At which share of Se replaced by O does the density of CaSe (rock salt) come to 3.705 g/cm³, within 0.020 g/cm³? We answer this with MACE-MPA-0 calculations in MACE. Calculations are available only at 0, 25, 50, 75 and 100 %.

Starting at 25 %, we obtain 3.587 g/cm³.
The result lies below the target. To establish the direction, a second run at 75 % is needed, and it gives 3.329 g/cm³.
Drawing a straight line through the last two results gives about 2 % for the target. At 0 %, the nearest setting available, the result is 3.709 g/cm³.
The target of 3.705 g/cm³ is thus met within the tolerance, and the search stops here.